## Picking a crystal by its band gap from crystals that contain caesium

Here the search runs over crystals, not settings: 13 crystals that contain caesium, each calculated in turn with vdW-DF-cx in SIESTA, until one has a band gap of 1.56 eV within 0.10 eV.

The table below lists the formation energy of every candidate, taken from earlier calculations.

<table>
<tr><th>candidate</th><th>structure</th><th>formation energy (eV/atom)</th></tr>
<tr><td>CsPbBr3</td><td>cubic perovskite</td><td>-1.65</td></tr>
<tr><td>CsPbF3</td><td>Amm2</td><td>-2.69</td></tr>
<tr><td>CsPbF3</td><td>R3c</td><td>-2.72</td></tr>
<tr><td>Cs2AgPdF6</td><td>Fm-3m</td><td>-2.20</td></tr>
<tr><td>CsYHgSe3</td><td>Cmcm</td><td>-1.44</td></tr>
<tr><td>CsPbCl3</td><td>cubic perovskite</td><td>-1.81</td></tr>
<tr><td>CsPbF3</td><td>I4/mcm</td><td>-2.69</td></tr>
<tr><td>CsNiCl3</td><td>P6_3/mmc</td><td>-1.50</td></tr>
<tr><td>Cs2Y2Hg2Se3S3</td><td>Cm</td><td>-1.52</td></tr>
<tr><td>Cs5NaSe3</td><td>P-62m</td><td>-1.18</td></tr>
<tr><td>Cs3TaO8</td><td>I-42m</td><td>-1.73</td></tr>
<tr><td>CsPbI3</td><td>cubic perovskite</td><td>-1.43</td></tr>
<tr><td>CsSrF3</td><td>R-3c</td><td>-3.71</td></tr>
</table>

Earlier results for crystals that contain caesium show that those with a higher formation energy mostly have a smaller band gap. We use this to guide the choice.

1. Starting with CsPbF3 (I4/mcm), we get a band gap of 3.11 eV.
2. Since the value is too high, the next candidate has a higher formation energy: CsPbCl3 with -1.81 eV/atom, giving 2.03 eV.
3. A linear estimate from the last two results points to a formation energy near -1.43 eV/atom. The closest remaining candidate is CsPbI3, at -1.43 eV/atom, which gives 1.28 eV.
4. From the last two results, a linear estimate gives a formation energy of about -1.57 eV/atom. We take Cs2Y2Hg2Se3S3, the nearest remaining crystal at -1.52 eV/atom, and get 1.74 eV.
5. The result is above the target, so we move to a higher formation energy. The crystal CsYHgSe3, at -1.44 eV/atom, gives 1.54 eV.

This is the crystal we were looking for.